A search for a given mean nearest-neighbour distance among crystals of three elements

Which of 11 crystals of three elements has a mean nearest-neighbour distance of 2.139 Å, within 0.020 Å? The mean nearest-neighbour distance is calculated with AM05 in SIESTA 5.4.2, one candidate at a time.

The mean atomic mass of each candidate is already known and is listed below:

| candidate | mean atomic mass (u) |
|---|---|
| Ti2WSi2 (P4/mbm) | 67.1 |
| RbLaO2 (R-3m) | 64.1 |
| Li2AuGe (F-43m) | 70.9 |
| V2Mn2O7 (C2/m) | 29.4 |
| NiPt3Si4 (Pm) | 94.5 |
| TiNiSb (half-Heusler) | 76.1 |
| MgCd2Se3 (P6_3mc) | 81.0 |
| Mg3ZnO4 (Cmmm) | 25.3 |
| CsPbI3 (Cmcm) | 144.2 |
| Sr2AgO4 (I4/mmm) | 49.6 |
| CuBiS2 (I-42d) | 84.2 |

Among crystals of three elements, earlier results show that a higher mean atomic mass mostly goes with a larger mean nearest-neighbour distance. We use this to choose the next candidate. First, Mg3ZnO4 is calculated, giving 2.116 Å. With the value below the target, V2Mn2O7 is chosen for its higher mean atomic mass of 29.4 u. It yields 1.798 Å. For V2Mn2O7, the value moved the wrong way. The mean atomic mass alone does not decide the outcome, so we keep going. With the value below the target, Sr2AgO4 is chosen for its higher mean atomic mass of 49.6 u. It yields 2.144 Å. The search among the candidates therefore ends with this crystal, whose result lies within the tolerance.